**Choosing the strain along [1-100] under uniaxial stress at which CdSnTe3 (R3m) attains a required volume per atom**

For CdSnTe3 (R3m), which strain along [1-100] under uniaxial stress gives a volume per atom of 31.27 Å³, within 0.04 Å³? We answer this with calculations in VASP 6.6.1, using PBE. A run may be requested at 0, +1.5, +3 and +4.5 %, but not at any other setting.

A first calculation at 0 % yields 30.87 Å³.

So far the result is too low. Given that stretching a crystal usually gives it more volume, the setting on the side indicated is +1.5 %, and it yields 31.00 Å³.

A straight line through the last two runs reaches the target at about +4.6 %. The nearest available setting is +4.5 %, which gives 31.36 Å³.

Between +1.5 % and +4.5 % the value passes through the target. A run at +3 %, within that range, gives 31.16 Å³.

Since +3 % and +4.5 % are adjacent settings whose results lie on opposite sides of 31.27 Å³, and neither is close enough, no setting satisfies the tolerance. The best available is +4.5 %, which gives 31.36 Å³. Linear interpolation suggests the target would lie at about +3.8 %.